To find the thickness of a film with (11-20) faces at which B2PN (P3m1) had an electron affinity of 3.444 eV, within 0.006 eV, a series of HSE06 calculations was run in VASP 6.6.1. The crystal structures had been relaxed with PBE before these calculations were made. The calculations were restricted to the settings 4.3, 5.8, 7.2 and 8.7 Å, and no other values were accessible.

A first run was made at 5.8 Å and gave 4.050 eV. Too high a value had been obtained, and with only one run the direction was unclear. At 7.2 Å, the second run gave 3.447 eV. This was within the tolerance, and the search ended there.